We vary the biaxial strain in the (001) plane for GeC (zinc blende). The goal is an in-plane stress of 5.557 GPa, within 0.600 GPa. The calculations use MACE-MPA-0 in MACE. Only a fixed set of settings is available. These are -2, -1, +1 and +2 %.

A first run at −1 % gives −2.949 GPa. The result so far is too low. We know that more stretching needs more tensile stress. So the next run uses +1 %. It gives 2.858 GPa.

A linear estimate from the last two runs points to about +1.9 %. We take the nearest setting, +2 %. The result is 5.607 GPa. The tolerance is met. The search took three runs in total.